Finding the strain along [0001] under uniaxial stress that gives Ti2Ta2NbC5 (R3m) the volume per atom I want

To find the strain along [0001] under uniaxial stress at which Ti2Ta2NbC5 (R3m) has a volume per atom of 10.669 Å³ (within 0.007 Å³), I ran a series of MACE-MPA-0 calculations with MACE 0.3.16. The calculations can only be done at -3, -2, -1 and 0 %, not at values in between.

A first calculation at -1 % comes out at 10.768 Å³. The value so far is too high, and since stretching a crystal usually gives it more volume, the next setting to try is -2 %, which gives 10.719 Å³. A straight line through the last two runs reaches the target at about -3.0 %. The nearest available setting is -3 %, which gives 10.671 Å³. This is close enough to the target of 10.669 Å³, and the search ends after three runs.